**Which value of the strain along [0001] under uniaxial stress brings Hf5CuSn3 (P6_3/mcm) to the wanted uniaxial stress**

The question was what strain along [0001] under uniaxial stress brings the uniaxial stress of Hf5CuSn3 (P6_3/mcm) to −2.62 GPa, give or take 0.40 GPa. I searched for the answer with PET-MAD-S 1.6 in UPET 0.3.1. I can't choose the setting freely. The runs can be done at -2.4, -1.2, +1.2 and +2.4 % and at no other values.

I began with +2.4 %, which gave 3.75 GPa. The value so far was too high. Since more stretching needs more tensile stress, I knew which side to go to, and the next run at +1.2 % gave 1.97 GPa.

Following a straight line through the last two results, I expected the target near −1.9 %. So I tried −2.4 %, the nearest setting, and got −5.23 GPa. A straight line through the last two runs reaches the target at about −1.1 %. The nearest setting I could use was −1.2 %, and it gave −2.56 GPa. Close enough to the target, so I stopped here.

Below are all the runs I just described, in the order I made them.

| strain (%) | uniaxial stress (GPa) |
|---|---|
| 2.4 | 3.75 |
| 1.2 | 1.97 |
| −2.4 | −5.23 |
| −1.2 | −2.56 |